The task is to find the strain along [1-100] under uniaxial stress at which the density of MoC (WC type) reaches 8.68 g/cm³, within 0.01 g/cm³. This is answered by calculations with MACE-MPA-0 in MACE 0.3.16. Only the settings -2, -1, 0, +1 and +2 % are available for the runs.

Starting at 0 %, the calculation gives 8.72 g/cm³. It is known that stretching a crystal usually lowers its density. As the value so far is too high, the next setting lies on the side this indicates, and the run at +1 % gives 8.68 g/cm³. The result agrees with the target of 8.68 g/cm³ within the tolerance, so the search is complete after two runs.